For ScNbO4 (P-4m2), we look for the pressure that gives a minimum direct gap of 3.44 eV (within 0.01 eV). Calculations with G0W0@PBE in ABINIT will tell us. The structures used here were not relaxed with the same method. They had been relaxed with PBEsol first. The available settings are 0, 5, 10 and 20 GPa. No values in between can be computed here.

We start at 0 GPa. The result is 3.25 eV. We started at the extreme setting. The value was too low. So we can only move in one direction, and 5 GPa comes next. It gives 3.30 eV. Fit a straight line to the last two points. The target falls at roughly 19.0 GPa. So we run at 20 GPa, the nearest setting. We get 3.43 eV. This is within the tolerance, and the search ends. In total we made three runs.

All runs are collected in the following table. They appear in the order in which they were done.

| pressure (GPa) | minimum direct gap (eV) |
|---|---|
| 0 | 3.25 |
| 5 | 3.30 |
| 20 | 3.43 |